**Tuning the mean nearest-neighbour distance of SiGeC (Ima2) by pressure**

To establish the pressure that gives SiGeC (Ima2) a mean nearest-neighbour distance of 1.8346 Å, within 0.0020 Å, a series of SOGGA calculations is run in VASP. Calculations are available only at 0, 3, 6 and 9 GPa.

A first calculation at 0 GPa yields 1.8548 Å.

Because pressure usually brings the atoms closer together, a value that is too high points to 3 GPa as the next setting. This run gives 1.8433 Å.

A linear estimate from the last two runs places the target at about 5.3 GPa. The run is made at 6 GPa, the nearest available setting, and gives 1.8334 Å.

This satisfies the tolerance. The search therefore ends, having required three runs in total.